Question: which of 11 crystals that contain magnesium reaches an elastic constant C12 of 43 GPa, within 3 GPa? I compute candidates one by one using MACE-MPA-0 in MACE 0.3.16. I start from the mean nearest-neighbour distances of the candidates, which earlier calculations provide:

\begin{tabular}{lr}
\hline
candidate & mean nearest-neighbour distance (Å) \\
\hline
BaMg2Sb2 (P-3m1) & 3.0262 \\
MgNiO2 (Fd-3m) & 2.1266 \\
Mg2PbS3 (P-3m1) & 2.6981 \\
Mg4Bi2O (I4/mmm) & 2.3887 \\
Mg5Hg2O7 (R-3m) & 2.1753 \\
MgZn5S6 (R3) & 2.3672 \\
MgGa6Fe6 (P6/mmm) & 2.5435 \\
MgCd4O5 (R-3m) & 2.3202 \\
MgGeN2 (I-42d) & 1.9453 \\
Mg4ZnO5 (I4/m) & 2.1174 \\
MgCo2O3 (P3m1) & 1.9964 \\
\hline
\end{tabular}

Within crystals that contain magnesium, earlier results link a larger mean nearest-neighbour distance to a lower elastic constant C12 in most cases. I let this steer the search.

I start with MgGa6Fe6, which gives 95 GPa. Above the target, so the next candidate should have a larger mean nearest-neighbour distance. BaMg2Sb2, at 3.0262 Å, gives 26 GPa. That is too low, so I turn to a crystal with a smaller mean nearest-neighbour distance: Mg2PbS3, at 2.6981 Å. It gives 43 GPa. The result is close enough to 43 GPa. I take this crystal as the answer.